## Target maximum zone-centre vibration frequency for LiZnAs (half-Heusler): a search over share of Zn replaced by Cd

Here the share of Zn replaced by Cd is varied until the calculated maximum zone-centre vibration frequency of LiZnAs (half-Heusler) lies within 2 cm⁻¹ of 367 cm⁻¹. All runs use PBEsol in VASP. No runs can be made between the listed settings, which are 0, 25, 50, 75 and 100 %.

A first calculation at 0 % yields 373 cm⁻¹. With the starting setting at the edge of what is available and its result above the target, the search can only proceed in one direction. It moves to 50 %, where the calculation returns 348 cm⁻¹.

With the target enclosed by the runs at 0 % and 50 %, a setting in between, 25 %, is chosen next. It gives 367 cm⁻¹. Since the result falls inside the tolerance, the search is complete after three runs.